Which of 12 crystals that contain sulfur reaches a density of 5.17 g/cm³ within 0.10 g/cm³? We answer this by calculating each candidate in turn with PBE in VASP. We start from the mean atomic mass, which the table gives for each candidate.

```
candidate    structure  mean atomic mass (u)
In4Se3S3           R32                 79.24
Cu2AgTeS3Cl         Cm                 61.77
RbAu3S2           C2/m                123.42
Sn2Pb3SeS4         R3m                106.62
Pd4Te5S3            R3                 96.66
Ge3Se2S          P-3m1                 67.98
ZnSnSeS         P4/mmm                 73.78
Zn2CdS3          I-4m2                 56.56
ZrHfTiS6          P3m1                 56.66
Mg2Zn2TeS3        Amm2                 50.39
Bi2S3             Pnma                102.83
TiSnS2O2          Cmmm                 43.78
```

Earlier results for crystals that contain sulfur show that those with a higher mean atomic mass mostly have a higher density. This guides the choice of candidates.

Our first calculation, on TiSnS2O2, returns 4.50 g/cm³. The result falls short of the target. We therefore pick ZrHfTiS6, whose mean atomic mass is higher at 56.66 u, and obtain 5.11 g/cm³. That matches the target of 5.17 g/cm³, and the search stops after two runs.